### Finding a target density among crystals of space group Cmc2_1 that contain oxygen

Among 12 crystals of space group Cmc2_1 that contain oxygen, one with a density of 5.0 g/cm³, within 0.2 g/cm³, was sought. Each candidate was calculated in turn with PBE in GPAW 26.7.0.

Each candidate's mean atomic mass was known beforehand, as listed here.

| candidate | mean atomic mass (u) |
|---|---|
| Zn3TeO2 | 59 |
| Cs2PbO3 | 87 |
| SiSb2O5 | 44 |
| Ge2N2O | 38 |
| TiO2 | 27 |
| Si2P2O | 27 |
| Ge3N2O3 | 37 |
| La2Ti2O7 | 44 |
| Si2N2O | 20 |
| Hf3N2O3 | 76 |
| SiAs2O5 | 32 |
| Zr3N2O3 | 44 |

For crystals of space group Cmc2_1 that contain oxygen, earlier results indicated that the density is mostly higher where the mean atomic mass is higher. This was used to pick candidates.

The first calculation, for Si2N2O, gave a density of 2.7 g/cm³. Since the value was too low, SiSb2O5 was calculated next, as its mean atomic mass of 44 u was higher. The result was 5.2 g/cm³. The value was within the tolerance, so this crystal was taken as the result of the search.